Which of 10 crystals of space group Pmm2 has a Debye temperature of 280 K? A deviation of up to 8 K is accepted. The Debye temperature is computed with SevenNet-0 in SevenNet, for one crystal after another. The table below gives the known volume per atom of each candidate. The values are taken from earlier calculations.

<table>
<tr><th>candidate</th><th>volume per atom (Å³)</th></tr>
<tr><td>MnCoNiPd</td><td>12.61</td></tr>
<tr><td>MnCo2Ni</td><td>10.91</td></tr>
<tr><td>NiCu5AgPt</td><td>12.92</td></tr>
<tr><td>HfMoN2</td><td>10.87</td></tr>
<tr><td>Fe2Co2Ni3Pt</td><td>11.67</td></tr>
<tr><td>PtRhMo2</td><td>15.21</td></tr>
<tr><td>Ba4ZrTi2SnO12</td><td>14.38</td></tr>
<tr><td>Al5BAs6</td><td>21.78</td></tr>
<tr><td>NbMoN2</td><td>10.71</td></tr>
<tr><td>Ta3Nb3As2P4</td><td>16.75</td></tr>
</table>

For crystals of space group Pmm2, earlier results show a trend. Where the volume per atom is larger, the Debye temperature is mostly lower. The choice of candidates follows this trend.

The search starts with MnCoNiPd. The result is 307 K. The target is lower than this result. The next choice is NiCu5AgPt, whose volume per atom is larger, at 12.92 Å³. It gives 282 K. This crystal meets the tolerance. The search among candidates is complete.